## Finding a target elastic constant C13 among crystals of space group P-42m

The question was which of 14 crystals of space group P-42m had an elastic constant C13 of 87.39 GPa, within 2.00 GPa. We calculated the elastic constant C13 one candidate at a time, with GFN1-xTB in tblite 0.8.0. The table shows the volume per atom of the candidates, as found in earlier calculations.

| candidate | volume per atom (Å³) |
|---|---|
| Si6SnPb | 25.19 |
| B4SbAs2P | 13.60 |
| Al4SbAsP2 | 22.21 |
| Ga4SbAs2P | 24.81 |
| ScGa6InN8 | 12.76 |
| GeSnC14 | 7.30 |
| Ga2InSbN4 | 14.12 |
| ScIn6BN8 | 13.97 |
| Si14GeSn | 22.61 |
| B4As2PN | 10.95 |
| Sc2Ga5InN8 | 11.93 |
| In4As2PN | 24.40 |
| Al4As2PN | 18.88 |
| YGa6InN8 | 12.96 |

For crystals of space group P-42m, earlier data linked volume per atom and elastic constant C13. A larger volume per atom mostly came with a lower elastic constant C13. That guided which candidate we tried.

First came In4As2PN. Its elastic constant C13 was 50.46 GPa. The result was below the target. We chose Al4As2PN, whose volume per atom was smaller at 18.88 Å³. It gave 56.90 GPa. Too low. The next candidate needed a smaller volume per atom. Ga2InSbN4 had 14.12 Å³ and gave 87.56 GPa. This was the crystal we were looking for. The search stopped.